At which biaxial strain in the (111) plane does the minimum direct gap of LaAlO3 (cubic perovskite) come to 3.473 eV, within 0.020 eV? I answered this with calculations using PBE in GPAW 26.7.0. Only 0, +1.5, +3 and +4.5 % can be used as settings.

A first run at 0 % results in 3.610 eV. First run: an extreme setting, and the value is too high. There is nothing further out in that direction, so the search moves the other way. +1.5 % gives 3.474 eV. This falls within the tolerance, which ends the search after two runs.